### Matching a set volume per atom for HgCdSe2 (P-4m2) by varying the biaxial strain in the (001) plane

The volume per atom of HgCdSe2 (P-4m2) is calculated at several values of biaxial strain in the (001) plane with revPBE in SIESTA, until it reaches 31.537 Å³ to within 0.020 Å³. Calculations are available only at -1, -0.5, 0, +0.5 and +1 %.

The search begins at 0 %, which gives 31.468 Å³. At this stage the result is too low. It is known that stretching a crystal usually gives it more volume, so the search moved to +1 %, which gave 31.623 Å³. On a linear estimate from the two latest runs, the target lies near +0.45 %. The nearest setting is +0.5 %, giving 31.548 Å³. This lies within the tolerance, so the search ends here.